A target mean nearest-neighbour distance of 2.762 Å for Cs2O (R-3m), within 0.005 Å, is approached by varying the pressure, with each run computed using PET-OMAD-S in UPET. Calculations were restricted to 0, 1.5, 3 and 4.5 GPa.

The search is started at 0 GPa, where 2.805 Å is obtained.

The current value was too high. Given that pressure usually brings the atoms closer together, a run at 3 GPa was carried out, and 2.725 Å was found.

A linear estimate from the last two runs places the target near 1.6 GPa, so the closest available setting, 1.5 GPa, is used next and yields 2.761 Å.

With this value, the target of 2.762 Å is reached within the tolerance after three runs, and the search was stopped.